Which crystal, of 13 crystals of three elements, reaches a Young's modulus of 130.0 GPa, within 10.0 GPa? Candidates are calculated singly with MACE-MPA-0 in MACE.

Known values of the volume per atom, from earlier calculations:

<table>
<tr><th>candidate</th><th>volume per atom (Å³)</th></tr>
<tr><td>MnPtGe (P4_2/mmc)</td><td>18.1</td></tr>
<tr><td>ScGaO3 (R3)</td><td>11.4</td></tr>
<tr><td>Zn5CoO6 (Cm)</td><td>12.4</td></tr>
<tr><td>Sc5AlN6 (P-3m1)</td><td>11.0</td></tr>
<tr><td>La4As3N (Pm-3m)</td><td>27.3</td></tr>
<tr><td>ScSiO (R-3m)</td><td>14.9</td></tr>
<tr><td>ReWS6 (P4/m)</td><td>21.2</td></tr>
<tr><td>YGa5N6 (Cm)</td><td>12.6</td></tr>
<tr><td>Zr2HfN3 (P-3m1)</td><td>12.0</td></tr>
<tr><td>NbCrMo (P3m1)</td><td>15.1</td></tr>
<tr><td>Hf2VNi (P4/mmm)</td><td>17.0</td></tr>
<tr><td>Ti2Al5Ru (P4/mmm)</td><td>15.4</td></tr>
<tr><td>Zn4BeSe5 (I-4)</td><td>22.4</td></tr>
</table>

The choice is guided by earlier results for crystals of three elements: where the volume per atom is larger, the Young's modulus is mostly lower. NbCrMo comes first. Its Young's modulus is 172.2 GPa. Above the target. Hf2VNi has a larger volume per atom, 17.0 Å³, and gives 128.8 GPa. This is the crystal that was looked for, so the search ends.